A target ionisation energy among films that contain nitrogen

The search looks among 12 films that contain nitrogen for one with an ionisation energy of 5.7 eV, within 0.2 eV. Each candidate is calculated in turn with PBE in CP2K. Before the calculations, all structures were relaxed with LDA. For each candidate, the band gap was calculated earlier. These values appear below.

| candidate | crystal structure | film | band gap (eV) |
|---|---|---|---|
| Ge3N4(0001) | P6_3/m | 6.1 Å | 1.24 |
| AlN(10-10) | wurtzite | 10.7 Å | 2.82 |
| GaInAsN(11-20) | R3m | 3.7 Å | 1.84 |
| ScGaN2(11-20) | R-3m | 9.3 Å | 1.21 |
| LuScAl2N4(110) | – | 8 Å, Lu at the surface | 0.66 |
| YScAl2N4(110) | – | 8 Å, Y at the surface | 0.30 |
| NaCNO(11-20) | R3m | 6.9 Å | 4.70 |
| AlGaInN3(001) | P2_1 | 14.6 Å | 1.75 |
| InN(11-20) | wurtzite | 7.0 Å | 0.55 |
| Si2GeN4(010) | P2_1/m | 5.9 Å | 1.68 |
| Ga5AsP2N2(11-20) | R3m | 7.2 Å | 1.07 |
| Ga3AlN4(010) | Cm | 6.3 Å | 2.18 |

In films that contain nitrogen, the band gap and the ionisation energy mostly rise together, as earlier results show. Those with a larger band gap thus tend to have a higher ionisation energy. This guided the search.

The first candidate is InN(11-20). Its ionisation energy is 5.3 eV.

The result is too low. The next crystal, LuScAl2N4(110), has a larger band gap of 0.66 eV. It yields 2.2 eV.

Contrary to the rule of thumb, LuScAl2N4(110) gives a result further from the target. The band gap does not account for everything. The search continues. Since the last result fell short of the target, Ga3AlN4(010) was tried next, as its band gap of 2.18 eV was larger. It gave 5.8 eV.

This crystal is the one sought. The search needed three runs in total.